Among 8 crystals of space group Pmmm that contain oxygen, one with an effective hole mass of 2.640 mₑ within 0.030 mₑ is searched for. Each candidate is calculated in turn with mBJ using VASP 6.6.1. All structures had been relaxed with r2SCAN before the values were calculated. The table below lists the band gap of every candidate, as obtained in earlier calculations.

```
candidate   band gap (eV)
Zr3GeO8              2.81
Si3SnO8              4.74
Zr2HfSiO8            2.87
HfSi2GeO8            3.47
HfSiSn2O8            3.20
HfTi2SiO8            2.49
HfSiGe2O8            3.39
ZrSiGeSnO8           2.71
```

In choosing among the candidates, use is made of the observation that, for crystals of space group Pmmm that contain oxygen, a larger band gap mostly goes with a smaller effective hole mass.

First, HfSiGe2O8 is calculated. Its effective hole mass is 2.165 mₑ. Too low. A smaller band gap is chosen next, that of ZrSiGeSnO8 (2.71 eV), which yields 2.952 mₑ. A straight line through the last two points meets the target at a band gap of about 2.98 eV. The nearest remaining crystal is Zr2HfSiO8 (2.87 eV), which gives 3.171 mₑ. Contrary to the rule of thumb, Zr2HfSiO8 lies further from the target, which shows that the band gap alone does not decide. The search goes on. Since the value is too high, HfSiSn2O8 is calculated next for its larger band gap of 3.20 eV. The result is 2.622 mₑ. With four runs made in total, this crystal is identified as the one sought.